We search for the pressure that brings the minimum direct gap of Al3B4N7 (Cm) to 3.330 eV, within 0.030 eV, using LDA calculations in SIESTA 5.4.2. Before the calculations, each structure was relaxed with r2SCAN+rVV10. Only the settings 0, 2, 4, 6 and 8 GPa are accessible to the calculations.

We start at 2 GPa and obtain 3.140 eV. This is too low, and one run does not show which way to go. A second run at 0 GPa gives 3.323 eV. The result is within tolerance, which ends the search after two runs.